Locating the pressure at which HfWMo2N4 (P2/m) reaches a set volume per atom

The aim is to find the pressure at which HfWMo2N4 (P2/m) has a volume per atom of 10.310 Å³, to within 0.010 Å³. Calculations use PET-MAD-S 1.6 in UPET. We can run the calculation at 0, 2, 4, 6 and 8 GPa, but not at any other setting.

The first run, at 8 GPa, gives 10.178 Å³. The current result is too low, and pressure lowers the volume per atom. The search accordingly continues with 6 GPa and obtains 10.243 Å³. Drawing a straight line through the last two points gives about 3.9 GPa. The nearest setting we can use, 4 GPa, yields 10.310 Å³. This is within the tolerance, so the search stops here.